Which of the crystals of three elements reaches a chosen volume per atom

The task is to find, among 12 crystals of three elements, a crystal with a volume per atom of 26.260 Å³ within 0.500 Å³. We use LDA in CP2K and treat the candidates one by one. The table below gives the known mean atomic mass of each candidate.

| candidate | mean atomic mass (u) |
|---|---|
| CoHS2 (Cmcm) | 31.0 |
| AlGa3O6 (Cm) | 33.2 |
| Al4GeC2 (R3m) | 29.2 |
| In2SbP (P-4m2) | 95.6 |
| InBSb2 (P-4m2) | 92.3 |
| AlPS4 (I222) | 31.0 |
| AlB3As4 (P-43m) | 44.9 |
| AlBAs2 (R3m) | 46.9 |
| MnZnSe2 (Cm) | 69.6 |
| GaBAs2 (P-6m2) | 57.6 |
| Ga3Sb2As (P3m1) | 87.9 |
| B2SbP3 (Cmcm) | 39.4 |

For crystals of three elements, previous results indicate that mean atomic mass and volume per atom mostly rise together, so that a higher mean atomic mass points to a larger volume per atom. This serves as a guide in the search.

1. A first calculation, for CoHS2, returns 13.131 Å³.
2. This result is too low, so we turn to a crystal with a higher mean atomic mass: Ga3Sb2As, whose mean atomic mass is 87.9 u. It gives 25.949 Å³.

The crystal therefore satisfies the condition, and the search stops here.